# Selecting from crystals that contain sulfur by longitudinal speed of sound

Which of 9 crystals that contain sulfur has a longitudinal speed of sound of 6.90 km/s, within 0.10 km/s? The longitudinal speed of sound is calculated for one candidate at a time with PBEsol in GPAW. For all candidates, the mean atomic mass is available in advance, as follows.

| candidate | structure | mean atomic mass (u) |
|---|---|---|
| SiGeSn2Se4S4 | C2 | 65 |
| CsGaS2 | C2/c | 67 |
| CaAg2S2 | P-3m1 | 64 |
| MnS | rock salt | 43 |
| AgGaS2 | P3m1 | 60 |
| Cd4Se3S | P-43m | 90 |
| Be2SeS | I-42d | 32 |
| BeCuS2 | P-4m2 | 34 |
| ZnS | zinc blende | 49 |

Earlier results for crystals that contain sulfur show that those with a higher mean atomic mass mostly have a lower longitudinal speed of sound. This relation guides the choice of the next candidate. The first result, for ZnS, is 5.46 km/s. The last value being too low, Be2SeS follows, with a lower mean atomic mass of 32 u. It returns 6.96 km/s. This candidate satisfies the target within the tolerance, which completes the search after two runs.